### Locating the biaxial strain in the (100) plane at which TiSnPb2O6 (Pmm2) reaches a set volume per atom

For TiSnPb2O6 (Pmm2), we look for the biaxial strain in the (100) plane at which the volume per atom equals 13.486 Å³ to within 0.030 Å³. Each run uses MACE-MPA-0 in MACE. Only the settings -1.5, -0.75, 0, +0.75 and +1.5 % can be computed, and the search is restricted to them.

The first run, at 0 %, gives 13.732 Å³. The current result is too high, and stretching a crystal usually gives it more volume. The search accordingly continues with -1.5 % and obtains 13.474 Å³. This is within the tolerance, so the search stops here. The runs suggest that exactly 13.486 Å³ corresponds to about -1.430 %.